Task: among 9 crystals of space group P4/nmm that contain fluorine, find one whose band gap is 6.5 eV, within 0.2 eV. Candidates are computed one after another. We use G0W0@PBE in VASP 6.6.1. A separate relaxation with PBEsol gave the crystal structures. The table below lists the known mean atomic mass of each candidate.

| candidate | mean atomic mass (u) |
|---|---|
| PbClF | 87.2 |
| CaClF | 31.5 |
| BaClF | 63.9 |
| LaOF | 58.0 |
| LaSF | 63.3 |
| SrIF | 77.8 |
| BaCdBiF | 119.4 |
| SrClF | 47.4 |
| ZrNF | 41.4 |

For crystals of space group P4/nmm that contain fluorine, mean atomic masses and band gaps mostly move in opposite directions in earlier results. So a higher mean atomic mass points to a smaller band gap. The choice follows this rule.

The first candidate is SrClF. Its band gap comes out as 8.7 eV.

Too high. The next candidate needs a higher mean atomic mass. We take BaClF, at 63.9 u. The result is 7.9 eV.

A linear estimate asks for a mean atomic mass of about 92.8 u. Of the remaining crystals, PbClF is nearest, with 87.2 u. This gives 4.8 eV.

The last two results define a straight line. It reaches the target at a mean atomic mass of roughly 74.4 u. The nearest candidate left is SrIF, at 77.8 u, which gives 6.6 eV.

The result meets 6.5 eV. So this crystal is the answer.